Exercise: the pressure that gives LaSi (Pnma) a chosen mean nearest-neighbour distance

The mean nearest-neighbour distance of LaSi (Pnma) is to reach 2.8296 Å, within 0.0020 Å, by a suitable choice of pressure. Calculations with PET-OMat-S in UPET find it. The available settings are limited to 0, 1, 2, 3 and 4 GPa.

Run 1, at 2 GPa, gives 2.8038 Å. Because pressure usually brings the atoms closer together, a result that is too low calls for 0 GPa next. It gives 2.8298 Å. This lies within the tolerance, so the search ends after two runs.